Setting the density of states near the Fermi level of Fe4Ni3 (Immm) by biaxial strain in the (001) plane

The question is at which biaxial strain in the (001) plane the density of states near the Fermi level of Fe4Ni3 (Immm) reaches 0.693 states/eV per atom, within 0.001 states/eV per atom. I answered it with PBEsol calculations in SIESTA. Any run would have to use one of -3.6, -2.4, -1.2 and 0 %.

I started at 0 %. That gives 0.691 states/eV per atom.

My first run sat at the very end of the available settings. Its value came out too low. So the search can only move in one direction. I ran -1.2 % next. The result is 0.696 states/eV per atom. So there is no setting that works. 0.693 states/eV per atom lies between what -1.2 % and 0 % give, and they are adjacent. Both results are outside the tolerance. Of the two, 0 % is closer at 0.691 states/eV per atom. A straight-line estimate gives about -0.5 % for the target.